Among crystals that contain tantalum, a crystal with the wanted density

Among 14 crystals that contain tantalum, the aim is to find a crystal with a density of 6.487 g/cm³, within 0.200 g/cm³. The calculations use PBE in CP2K and treat one candidate at a time.

Each candidate's mean atomic mass is known beforehand and is shown in the following table.

```
candidate              mean atomic mass (u)
Li2TaNbN4 (C2/m)                       43.0
TaCo2Ir (P4/mmm)                      122.8
Ta4Ru2C3N3 (P-62m)                     83.7
Ta3SiGe4 (P-43m)                      107.7
TaMo3As4 (Cmc2_1)                      96.1
LaTaPb2O6 (C2/m)                       83.0
Zr2Ta2SiC3 (R3m)                       76.1
Ta3Ru3SiGe2 (P-6)                     113.3
Ta2SiGe (Pmm2)                        115.7
Ta2NbCo9 (P4/mmm)                      82.1
Ta3Se8 (R-3)                          106.8
LaTaO4 (I-4m2)                         64.0
TaNiSi (half-Heusler)                  89.2
TaGaC2 (R3m)                           68.7
```

Earlier results for crystals that contain tantalum show that those with a higher mean atomic mass mostly have a higher density. This guides the choice of the next candidate.

1. Starting with TaNiSi, the calculation gives 9.794 g/cm³.
2. This is above the target, and LaTaO4 is chosen next for its lower mean atomic mass of 64.0 u. It yields 6.485 g/cm³.

This crystal is the one that was looked for, and the search ends after two runs.